# Locating the pressure that yields a desired volume per atom for CrSi2 (P6_422)

At which pressure does the volume per atom of CrSi2 (P6_422) reach 11.65 Å³, within 0.02 Å³? We answer this with PBE calculations in VASP. Runs can be carried out only at 0, 1.5, 3 and 4.5 GPa, with no intermediate settings.

At 3 GPa, the initial calculation yields 11.70 Å³. 4.5 GPa is chosen next because the value is too high and pressure lowers the volume per atom. This run gives 11.62 Å³. No available setting meets the tolerance. The target 11.65 Å³ falls between the results for 3 GPa and 4.5 GPa, of which 4.5 GPa comes closest at 11.62 Å³, and a straight line between them reaches the target near 3.9 GPa.